Search for the strain along [100] under uniaxial stress at which LiCoF4 (P2_1/c) reaches a target volume per atom

It is to be determined at which strain along [100] under uniaxial stress the volume per atom of LiCoF4 (P2_1/c) reaches 11.20 Å³, within 0.01 Å³. This is answered by calculations with PBE in Quantum ESPRESSO 7.5. Runs are restricted to the settings -3, -2, -1 and 0 %.

The search is started at 0 %, where 11.25 Å³ is found. The value obtained so far is too high. Since stretching a crystal usually gives it more volume, the next run is made with -1 %, which gives 11.21 Å³. The target is thereby met within the tolerance, so no further runs are made.